Question: which of 9 crystals that contain chlorine has a longitudinal speed of sound of 3.01 km/s, within 0.06 km/s? The longitudinal speed of sound is calculated for one candidate at a time, with PET-OMat-S in UPET 0.3.1. Known mean atomic masses of the candidates:

```json
[
  {"candidate": "Na4MnNiCl8 (P2/m)", "mean atomic mass (u)": 35},
  {"candidate": "CsRbAl2Cl6 (F-43m)", "mean atomic mass (u)": 49},
  {"candidate": "Sr4H4Br3Cl (I4mm)", "mean atomic mass (u)": 52},
  {"candidate": "LaClO (P4/nmm)", "mean atomic mass (u)": 63},
  {"candidate": "CsSnBrCl2 (P4/mmm)", "mean atomic mass (u)": 80},
  {"candidate": "Ni2PCl (P-4m2)", "mean atomic mass (u)": 46},
  {"candidate": "Cs2HfPCl (P-6m2)", "mean atomic mass (u)": 102},
  {"candidate": "NaAgCl2 (R-3m)", "mean atomic mass (u)": 50},
  {"candidate": "Cd4P6ICl (C2)", "mean atomic mass (u)": 66}
]
```

Among crystals that contain chlorine, a higher mean atomic mass mostly goes with a lower longitudinal speed of sound, according to earlier results. The choice follows this. Starting with NaAgCl2, the longitudinal speed of sound comes out at 3.41 km/s. The result is above target. Next comes LaClO, whose mean atomic mass is higher at 63 u, and it gives 4.55 km/s. The result for LaClO moved away from the target, against the rule of thumb. So the mean atomic mass is not all that counts. Since the value is too high, a crystal with a higher mean atomic mass is chosen next. This is Cs2HfPCl, with 102 u, and it gives 2.90 km/s. To bring the value up, CsSnBrCl2 is chosen (mean atomic mass 80 u, lower). Result: 3.02 km/s. This crystal fits the target, and the search ends after four runs.